# Which biaxial strain in the (001) plane gives VW (Cmmm) the wanted Fermi velocity

PBE calculations in Elk are used to find at which biaxial strain in the (001) plane the Fermi velocity of VW (Cmmm) equals 5.104 ×10⁵ m/s, within 0.010 ×10⁵ m/s. Structures used here come from an earlier relaxation with PBEsol. Calculations can be carried out only at the following settings: -2, -1, 0, +1 and +2 %.

At -2 %, the first run gives 5.220 ×10⁵ m/s. With the first run at the end of the available range and its result too high, all remaining candidates lie on one side. -1 % is tried next and gives 5.109 ×10⁵ m/s. The search is complete, since this value is within the tolerance.